We go through 11 point defects in crystals that contain molybdenum one at a time, computing the change in volume per atom with rVV10 in the unnamed plane-wave code, until one lands within 0.10 % of -0.54 %.

For each candidate, the distance to the site's neighbours is already known from earlier calculations. The table collects these values.

| candidate | crystal structure | defect | mean distance to neighbours (Å) |
|---|---|---|---|
| TaMoTeSe3 | P3m1 | Sc-doped, cell of 24 atoms | 2.7720 |
| WMoO6 | Pm | Ta-doped, cell of 32 atoms | 1.9622 |
| Mo2Te3Se | P3m1 | Sb-doped, cell of 36 atoms | 2.8009 |
| WMoSe2S2 | P3m1 | Bi-doped, cell of 36 atoms | 2.9195 |
| WMoSe3S | Pmn2_1 | Fe-doped, cell of 24 atoms | 2.4928 |
| MoTeSe | P-6m2 | Sb-doped, cell of 24 atoms | 2.8100 |
| TiMoSe2S2 | P3m1 | F-doped, cell of 24 atoms | 2.2982 |
| W2Mo2Te5Se2S | Cm | Sb-doped, cell of 24 atoms | 2.8125 |
| W2Mo2TeS7 | P3m1 | Cl-doped, cell of 36 atoms | 2.5808 |
| WMo2Te4Se2 | P3m1 | P-doped, cell of 63 atoms | 2.4055 |
| MoS2 | R3m | I-doped, cell of 48 atoms | 2.8167 |

The choice follows a trend from earlier results: in point defects in crystals that contain molybdenum, the distance to the site's neighbours and change in volume per atom mostly rise together, so a larger distance to the site's neighbours points to a larger change in volume per atom. F-doped TiMoSe2S2 goes first, with a change in volume per atom of -1.77 %. Since the value is too low, we try Fe-doped WMoSe3S, which has a larger distance to the site's neighbours (2.4928 Å). Result: -0.25 %. Linear estimate: a distance to the site's neighbours of about 2.4557 Å. Nearest remaining candidate: P-doped WMo2Te4Se2 (2.4055 Å). Result: -0.51 %. This crystal fits -0.54 %, so the search closes after three runs.